For Ge4Te3Se (Pm), the goal is a volume per atom of 23.19 Å³ within 0.10 Å³, and the pressure that gives it is sought through PBEsol calculations in VASP. Runs are possible at 0, 2, 4 and 6 GPa only, so the answer has to be one of these settings.

Starting at 0 GPa, the calculation gives 25.34 Å³. So far the result is too high, and because pressure lowers the volume per atom, the search moves to 4 GPa. There the calculation gives 23.50 Å³. The last step went the right way but not far enough, so the next run is at 6 GPa, further on. It gives 22.84 Å³. No available setting reaches the target of 23.19 Å³ within the tolerance. It lies between the results for the neighbouring settings 4 GPa and 6 GPa, but neither comes close enough. The closest is 4 GPa, with 23.50 Å³, and a straight line between the two results reaches 23.19 Å³ at about 4.9 GPa.

For reference, each run described above appears in the following table, in order of execution.

| pressure (GPa) | volume per atom (Å³) |
|---|---|
| 0 | 25.34 |
| 4 | 23.50 |
| 6 | 22.84 |